The question was which of 12 mercury-doped crystals has a change in volume per atom of 3.31 %, within 0.10 %. The change in volume per atom had to be calculated with PBEsol in Quantum ESPRESSO 7.5 for one candidate at a time.

As a starting point, here are the distances to the site's neighbours of the candidates from earlier calculations.

| candidate | crystal structure | defect | mean distance to neighbours (Å) |
|---|---|---|---|
| In2S3 | R-3c | Hg-doped, cell of 30 atoms | 2.684 |
| Al3GaO6 | R3 | Hg-doped, cell of 40 atoms | 2.226 |
| AlGaInP3 | P3m1 | Hg-doped, cell of 36 atoms | 2.512 |
| Al5Rh4Ir | P4/m | Hg-doped, cell of 30 atoms | 2.680 |
| AlInS3 | R32 | Hg-doped, cell of 30 atoms | 2.862 |
| Na3AgO | Pm-3m | Hg-doped, cell of 35 atoms | 3.337 |
| AlGaIn2N4 | I-4 | Hg-doped, cell of 32 atoms | 2.228 |
| Rb2KAlF6 | Fm-3m | Hg-doped, cell of 40 atoms | 2.513 |
| Cu2ZnSnS4 | I-42m | Hg-doped, cell of 32 atoms | 2.525 |
| Al2GaN3 | P3m1 | Hg-doped, cell of 24 atoms | 2.186 |
| AlInP2 | R3m | Hg-doped, cell of 28 atoms | 2.503 |
| Cd2TeSe | R3m | Hg-doped, cell of 28 atoms | 2.752 |

Among mercury-doped crystals, a larger distance to the site's neighbours has mostly gone together with a smaller change in volume per atom in earlier results, and this guided the search. Starting with Hg-doped Al3GaO6, I obtained a change in volume per atom of 2.68 %. This value is too low. A smaller distance to the site's neighbours was called for, so I chose Hg-doped Al2GaN3, at 2.186 Å, which gave 3.28 %. That result identifies the crystal I was looking for, and no further candidates were examined.